# Looking for the right density of states near the Fermi level among crystals that contain tellurium

Calculations with WC in GPAW 26.7.0 are made one candidate at a time, to find which of 11 crystals that contain tellurium has a density of states near the Fermi level of 0.837 states/eV per atom, within 0.020 states/eV per atom. Structural relaxation was done beforehand, with PBE. The table below lists the mean atomic mass of each candidate, known beforehand.

| candidate | structure | mean atomic mass (u) |
|---|---|---|
| Ti2TeS2 | I4_1md | 57.49 |
| HgPb3Te2S2 | P4/mmm | 142.69 |
| In2TeS | R-3m | 97.32 |
| Ga2TeS | R-3m | 74.78 |
| CuSbTe2 | R3m | 110.13 |
| LaTiTeO2 | P4/mmm | 69.28 |
| Cd5Te4Se | C2/m | 115.14 |
| PtTeSe | P3m1 | 133.88 |
| Cu3TeC | Amm2 | 66.05 |
| In2TeS2 | I4/mmm | 84.27 |
| CrTe | NiAs type | 89.80 |

Among crystals that contain tellurium, a higher mean atomic mass has mostly gone together with a lower density of states near the Fermi level in earlier results, and that pattern guides the search.

The search starts with Ga2TeS, which gives 0.457 states/eV per atom. Below the target, then. Next in line is Ti2TeS2, chosen for its lower mean atomic mass of 57.49 u, and it gives 0.818 states/eV per atom. This is the crystal the search was looking for, found after two runs.